**Tuning the in-plane stress of CdO (zinc blende) by biaxial strain in the (001) plane**

The aim here is to find the biaxial strain in the (001) plane at which the in-plane stress of CdO (zinc blende) reaches −0.258 GPa, within 0.050 GPa. The calculations use PBEsol in VASP. Only the settings -1.5, -0.75, +0.75 and +1.5 % were available for the calculations.

Starting with +1.5 %, we get 0.464 GPa.

The value so far is too high. Since more stretching needs more tensile stress, the next setting should lie on the side that corrects this, so we try −0.75 %, which gives −0.270 GPa. The result is within the tolerance, so the search is complete after two runs in total.